We want to find the biaxial strain in the (0001) plane at which Al5As4P (R3m) has a density of 3.353 g/cm³, give or take 0.005 g/cm³. To get there we run PET-OMat-S calculations in UPET. The list of possible settings is short: -1, -0.5, 0, +0.5 and +1 %. Nothing outside that list can be run.

Starting at -1 %, we get 3.414 g/cm³. Here the physics tells us where to go: stretching a crystal usually lowers its density. Our value is too high, so we step to 0 % and get 3.363 g/cm³. The last step helped but didn't go far enough. At +0.5 %, further along, we get 3.338 g/cm³. No setting hits the target here. The neighbours 0 % and +0.5 % bracket 3.353 g/cm³, yet both miss by more than the tolerance. The nearest result comes from 0 %, at 3.363 g/cm³, and a straight line between the two puts the crossing near +0.20 %.